For GaIn3Se4 (P3m1), we look for the strain along [11-20] under uniaxial stress that brings the mean nearest-neighbour distance to 2.596 Å, allowing a deviation of 0.001 Å, and we do so by running r2SCAN+D3(BJ) calculations in VASP 6.6.1. The calculations, however, can be carried out only at -2.4, -1.6, -0.8 and 0 %, so any answer has to come from among these settings.

Our first run is made at 0 % and returns 2.600 Å. To correct a value that is too high, we use the fact that stretching a crystal usually moves its atoms apart. It points to −1.6 % as the next setting, for which we find 2.592 Å.

Fitting a straight line to the last two points, we expect the target at about −0.80 %, so the next run is at −0.8 %, the nearest available setting. It yields 2.596 Å. Since this is within the tolerance of the target, the search ends at this point.